We determine the shear strain between [1-100] and [0001] at which the minimum direct gap of Ga3As2P (P3m1) reaches 0.72 eV within 0.01 eV, using PBEsol calculations in Quantum ESPRESSO. Calculations are available only at the following settings: 0, +1.12, +2.25 and +3.38 %.

The search starts at 0 %, giving 0.74 eV. With the first result, obtained at the end of the range, exceeding the target, the remaining candidates all lie on one side. +1.12 % follows and yields 0.72 eV. This agrees with the target within the tolerance. The search ends after two runs.